# Crystals that contain niobium: search by minimum direct gap

We search 12 crystals that contain niobium for a minimum direct gap of 5.7 eV within 0.1 eV, running HSE06 in VASP 6.6.1 for one candidate after another. Previous calculations provide the formation energy of every candidate, as listed below.

| candidate | structure | formation energy (eV/atom) |
|---|---|---|
| YNbO4 | I4_1/a | −3.370 |
| LiNbO3 | R3c | −2.720 |
| BaScNbSnO6 | R3m | −2.812 |
| Nb2Co2SiGe | P-4m2 | −0.501 |
| NbRuSb | half-Heusler | −0.669 |
| NaNbO3 | P4mm | −2.633 |
| SrNbNO2 | P4mm | −2.418 |
| NbAlPb2O6 | Fm-3m | −2.218 |
| NbAlO4 | P2_12_12 | −2.906 |
| NbRuBi | half-Heusler | −0.276 |
| Nb2MoO8 | Cmm2 | −2.479 |
| Sr2NbAlO6 | P4/mmm | −3.098 |

Among crystals that contain niobium, a higher formation energy has mostly gone with a smaller minimum direct gap in earlier results. The search uses this to pick candidates.

1. First, Nb2Co2SiGe is calculated, giving a minimum direct gap of 2.0 eV.
2. Since the value is too low, we choose YNbO4, whose formation energy is lower at −3.370 eV/atom. The result is 5.7 eV.

This is the crystal the search was looking for.